## Tuning the volume per atom of W2Mo2SeS7 (Cm) by strain along [001] under uniaxial stress

This brief looks for the strain along [001] under uniaxial stress at which W2Mo2SeS7 (Cm) has a volume per atom of 17.585 Å³, to within 0.010 Å³. The calculations use PBE+D3(BJ) and are run with GPAW 26.7.0. For reference, the available settings are -1, -0.5, 0, +0.5 and +1 %, and no others.

A first run is made at +1 %. The result is 17.760 Å³. The value so far is too high. Since stretching a crystal usually gives it more volume, the next run moves to 0 %, which gives 17.645 Å³. A linear estimate from the last two runs puts the target near −0.52 %. The closest setting that can be used is −0.5 %, and it gives 17.589 Å³. The result meets the target within the tolerance, which ends the search after three runs.